## Crystals of three elements: looking for a given maximum zone-centre phonon frequency without LO shift

Our goal is a maximum zone-centre phonon frequency without LO shift of 689.54 cm⁻¹, within 30.00 cm⁻¹, among 11 crystals of three elements. We run r2SCAN in the unnamed code on one candidate at a time. Here are the mean nearest-neighbour distances of the candidates, all from earlier calculations.

| candidate | structure | mean nearest-neighbour distance (Å) |
|---|---|---|
| MgZn2Te3 | P6_3mc | 2.67 |
| Na4HgSb2 | R-3m | 2.97 |
| ScGa5N6 | R3 | 1.96 |
| TaAl4W | P4/mmm | 2.70 |
| TaNbMo2 | Cmm2 | 2.71 |
| GaAgO2 | P6_3/mmc | 2.02 |
| ThPd2H2 | P6/mmm | 1.98 |
| CaAg2O2 | I4_1/amd | 2.13 |
| TiSi2O6 | C2 | 1.64 |
| Cu2GeSe3 | Imm2 | 2.39 |
| Al5InP6 | Pmm2 | 2.38 |

Within crystals of three elements, earlier results link the two properties. Crystals with a larger mean nearest-neighbour distance mostly have a lower maximum zone-centre phonon frequency without LO shift, and we pick the next candidate with this in mind.

1. The search begins with TaAl4W. Its maximum zone-centre phonon frequency without LO shift is 356.52 cm⁻¹.
2. We are below the target. The next crystal, Al5InP6, has a smaller mean nearest-neighbour distance (2.38 Å) and gives 459.91 cm⁻¹.
3. Drawing a straight line through the last two points, we expect the target near a mean nearest-neighbour distance of 1.67 Å. We pick TiSi2O6 (1.64 Å), the nearest remaining, and get 1108.91 cm⁻¹.
4. A straight line through the last two results puts the target at a mean nearest-neighbour distance of about 2.12 Å. Among the remaining candidates, CaAg2O2 comes nearest (2.13 Å), and it gives 558.72 cm⁻¹.
5. The last two results give a linear estimate of about 2.01 Å for the mean nearest-neighbour distance. Of the crystals still left, GaAgO2 is closest at 2.02 Å. Its result is 699.31 cm⁻¹.

With this result, the crystal we were after has been found.